The question was which of 16 crystals that contain oxygen has a density of 6.1 g/cm³, within 0.2 g/cm³. The density had to be calculated with PET-OMAD-S in UPET for one candidate at a time. The known values of mean atomic mass for the candidates are these:

```
candidate   structure  mean atomic mass (u)
Ta2PbO6          Pnma                    74
AlPO4          P6_3mc                    20
NbVMo2O8         P2/m                    39
LiInO2       I4_1/amd                    38
K2TaAsO6        Fm-3m                    43
CdGeO3            R-3                    47
WGeO4          I4_1md                    53
MgZn2HgO4        P3m1                    52
Nb3SnPb2O9      P-3m1                    64
HfGeO4          I-4m2                    53
GeO2           P3_221                    35
Y2ScNbO7           Cm                    39
ZnBeO2          I-42d                    27
Al3Cu2AgO6       C2/m                    34
Hf3TiO8         P-43m                    59
TiWO4            Cmmm                    49
```

The search was guided by a trend seen in earlier results for crystals that contain oxygen, namely that a higher mean atomic mass mostly comes with a higher density. Starting with LiInO2, I obtained a density of 5.8 g/cm³. This value is too low. A higher mean atomic mass was called for, so I chose NbVMo2O8, at 39 u, which gave 6.0 g/cm³. That result identifies the crystal I was looking for, and no further candidates were examined.